### How the mean nearest-neighbour distance of ZnCdO2 (Pmc2_1) responds to strain along [001] under uniaxial stress

We seek the strain along [001] under uniaxial stress for which the mean nearest-neighbour distance of ZnCdO2 (Pmc2_1) equals 2.0564 Å within 0.0004 Å. The calculations are done with PBE using GPAW 26.7.0. The set of possible settings was limited to 0, +1, +2 and +3 %.

Run one is at 0 %, with a result of 2.0508 Å. The result so far is too low. It is known that stretching a crystal usually moves its atoms apart. The next run therefore uses +2 %. It gives 2.0565 Å. The tolerance is met, and the search stops after two runs.